Among 16 crystals that contain magnesium, we search for one whose volume per atom is 9.5 Å³ within 0.8 Å³. The candidates are calculated one by one with PET-OMAD-S, using UPET 0.3.1. Each candidate's mean atomic mass is already available and is shown in the table.

```
candidate        structure  mean atomic mass (u)
Li6MgCl8             Fm-3m                  23.3
MgZnSn2O6               R3                  42.3
MgSnN2                 R3m                  42.8
MgHgTeSe               R3m                 107.9
Mg4SiSn             P4/mmm                  40.7
Cs8Mg4SbAs3I4           P1                 100.7
Mg2Cd4Se5S            P3m1                  77.1
MgGeAsP         I2_12_12_1                  50.7
Mg2ZnCd2Te5            R3m                  97.7
MgZr2IN3            P4/mmm                  53.7
LiMg3                Fm-3m                  20.0
MgN2                I4/mmm                  17.4
MgSc2S4             spinel                  34.6
Ba4Mg2In2Si3Ge        Fmm2                  82.0
MgAuPt4                P-6                 166.9
BaSrCaMgSi2O8         P3m1                  33.8
```

Among crystals that contain magnesium, a higher mean atomic mass mostly goes with a larger volume per atom, according to earlier results. This guided which candidate to try next.

We start with MgAuPt4, which gives 15.4 Å³. Since the value is too high, the next choice is Cs8Mg4SbAs3I4, with a lower mean atomic mass of 100.7 u. Its result is 42.8 Å³. The result for Cs8Mg4SbAs3I4 moved away from the target, against the rule of thumb, so the mean atomic mass is not all that counts. We continue the search. Since the value is too high, the next choice is LiMg3, with a lower mean atomic mass of 20.0 u. Its result is 21.3 Å³. The result is above the target. We therefore pick MgN2, whose mean atomic mass is lower at 17.4 u, and obtain 9.6 Å³. Since this crystal meets the target, we stop here.